Control of band gap in SnO2 (P4_2/mnm) by biaxial strain in the (110) plane

This section searches for the biaxial strain in the (110) plane that gives SnO2 (P4_2/mnm) a band gap of 0.23 eV, with a tolerance of 0.03 eV. All runs use PBE, as implemented in CP2K 2026.2. The available settings are limited to -1.2, 0, +1.2 and +2.4 %.

At -1.2 %, the first run yields 0.66 eV.

The value from the first run, at the end of the range, is too high. The search therefore continues on the one remaining side with +1.2 %, which yields 0.21 eV.

The target value 0.23 eV is reached within the tolerance, which ends the search.